This search looks for the share of Si replaced by Ge that gives Si (diamond) a bulk modulus of 80.30 GPa, within 1.00 GPa. Each run is a calculation with LDA in CP2K. The calculations could be run only at 0, 25, 50, 75 and 100 %.

We start at 100 %. The result is 73.43 GPa. The first run sat at one end of the range of settings, and its result came out too low. That leaves settings on one side only. The next run, at 50 %, gives 86.02 GPa. By a linear estimate, the target lies near 73 %. The next run uses the closest setting, 75 %. It returns 79.67 GPa. The value falls within the tolerance. With three runs, the search is complete.